Using PET-OMat-S+D3(BJ) in UPET, the formation energy is calculated for candidates from 10 crystals of space group I2_12_12_1 in turn until one lies within 0.03 eV/atom of −0.67 eV/atom.

The following values of the mean nearest-neighbour distance come from earlier calculations on the candidates.

```
candidate  mean nearest-neighbour distance (Å)
InAgSeS                                  2.529
MgZnSeS                                  2.401
AlGaBiSb                                 2.690
ScAgTeS                                  2.546
AlAgSeS                                  2.362
InAgTeS                                  2.591
CdAsP                                    2.422
GaAgTeS                                  2.456
ZnCdSeS                                  2.427
GaAgSeS                                  2.388
```

To steer the search, the trend from earlier results for crystals of space group I2_12_12_1 is used. Where the mean nearest-neighbour distance is larger, the formation energy is mostly higher as well.

The search starts with GaAgTeS, which gives −0.36 eV/atom. To bring the value down, AlAgSeS is calculated next, with a smaller mean nearest-neighbour distance of 2.362 Å. It yields −0.69 eV/atom. With this result the target of −0.67 eV/atom is met, and the search stops after two runs.